The task is to find, among 12 crystals of space group P-3m1 that contain sulfur, one with an elastic constant C12 of 14.58 GPa, give or take 3.00 GPa. Candidates are calculated one by one with MACE-MPA-0 in MACE 0.3.16. Previous calculations supply the mean nearest-neighbour distance of all the candidates, gathered in the table below.

| candidate | mean nearest-neighbour distance (Å) |
|---|---|
| Mg2PbS3 | 2.698 |
| Pb3SeS2 | 3.033 |
| CoNiS2 | 2.337 |
| Sn3SeS2 | 2.949 |
| Hg2PbS3 | 2.832 |
| CuPtS2 | 2.509 |
| ZnPb2S3 | 2.830 |
| Cd3SeS2 | 2.781 |
| Pb3SO2 | 2.715 |
| Ge3SeS2 | 2.747 |
| K2BaS2 | 3.117 |
| Zr2TiS6 | 2.553 |

Previous results for crystals of space group P-3m1 that contain sulfur suggest a useful rule: where the mean nearest-neighbour distance is larger, the elastic constant C12 is mostly lower. The search makes use of this.

For Pb3SO2, the first crystal calculated, the elastic constant C12 is 94.03 GPa.

Since the value is above the target, a crystal with a larger mean nearest-neighbour distance comes next. K2BaS2, whose mean nearest-neighbour distance is 3.117 Å, yields 15.98 GPa.

With that result, the search has found its crystal, after two runs.